## Screening crystals of space group P-3m1 that contain rhodium for a target density

This search looks among 9 crystals of space group P-3m1 that contain rhodium for one with a density of 7.50 g/cm³, within 0.20 g/cm³. Candidates are calculated one by one with r2SCAN in GPAW.

The mean atomic mass is known for all candidates. It is listed below.

```
candidate    mean atomic mass (u)
Al3NiRh2                     57.6
Li2ScRhO4                    28.2
NiRh2Ge3                     80.4
TiNb3Al2Rh6                  83.2
Li2InRhO4                    37.0
RhRu                        102.0
Li2GaRhO4                    31.3
Al3CuRh                      49.5
Cu2Rh                        76.7
```

Among crystals of space group P-3m1 that contain rhodium, a higher mean atomic mass mostly goes with a higher density. This follows from earlier results and guides the search. First, RhRu is calculated. The result is 12.30 g/cm³. Too high. A crystal with a lower mean atomic mass is next. Al3NiRh2 has 57.6 u and gives 7.38 g/cm³. This matches the target of 7.50 g/cm³. The search stops with this crystal.